# Protocol: the pressure needed for a target lattice parameter a of AlBSbN (P3m1)

At which pressure does the lattice parameter a of AlBSbN (P3m1) come to 3.201 Å, within 0.003 Å? I settle this with r2SCAN+rVV10 calculations in VASP. My calculations are restricted to the settings 0, 2, 4 and 6 GPa, so I cannot evaluate any value in between.

My first calculation is at 0 GPa, with a result of 3.241 Å. So far the value is too high. It is known that pressure usually shortens the lattice parameters. I therefore choose 2 GPa as the next setting and obtain 3.222 Å.

I estimate the target at about 4.2 GPa with a straight line through the previous two runs. Running at 4 GPa, the nearest setting, I obtain 3.203 Å. This is close enough to 3.201 Å, so no further run is needed.